Selection from crystals that contain aluminium by formation energy

The search covers 8 crystals that contain aluminium, with the aim of finding a formation energy of −0.08 eV/atom (tolerance 0.01 eV/atom). Candidates were calculated one after another with PET-OMat-S+D3(BJ) in UPET.

For all candidates, the mean atomic mass is already known and is given in the following table.

| candidate | structure | mean atomic mass (u) |
|---|---|---|
| Al2GaP2N | I-4m2 | 33 |
| Al5Sb2P3 | I-4m2 | 47 |
| Al3Ga3Sb2As4 | Cm | 69 |
| Al4As3P | R3m | 45 |
| Al2GaAs3 | Imm2 | 58 |
| AlGa2Sb3 | P3m1 | 89 |
| Al3Ga2InP6 | Pm | 43 |
| Al3In3Sb5P | Cm | 89 |

The choice of candidates relied on earlier results for crystals that contain aluminium, in which the formation energy is mostly higher where the mean atomic mass is higher.

For Al4As3P, the first candidate, the calculated formation energy is −0.45 eV/atom.

The value lies below the target. AlGa2Sb3, whose mean atomic mass is higher at 89 u, was calculated next and gives −0.08 eV/atom.

The result matches the target of −0.08 eV/atom within the tolerance, so this is the crystal sought.